Which of 12 crystals of space group I-42d has an elastic constant C11 of 235.27 GPa, within 8.00 GPa? Elastic constant C11 is calculated one candidate at a time with PET-OMat-S in UPET 0.3.1. The table gives the mean nearest-neighbour distance of each candidate, taken from earlier calculations.

\begin{tabular}{lr}
\hline
candidate & mean nearest-neighbour distance (Å) \\
\hline
AgPN2 & 1.85 \\
LiAlTe2 & 2.68 \\
CdSnAs2 & 2.67 \\
BeSiAs2 & 2.30 \\
ZnGeN2 & 1.93 \\
SiSe2 & 2.31 \\
SnSe2 & 2.58 \\
AlCuTe2 & 2.61 \\
LiGaTe2 & 2.69 \\
LiInTe2 & 2.80 \\
ScCuSe2 & 2.49 \\
CdPbP2 & 2.61 \\
\hline
\end{tabular}

Earlier results for crystals of space group I-42d show that those with a larger mean nearest-neighbour distance mostly have a lower elastic constant C11. This guides the choice. The first candidate, LiInTe2, gives 28.24 GPa. That is too low, so the next candidate has a smaller mean nearest-neighbour distance: ZnGeN2, with 1.93 Å. It gives 238.56 GPa. This crystal lies within tolerance of the target, and the search is complete.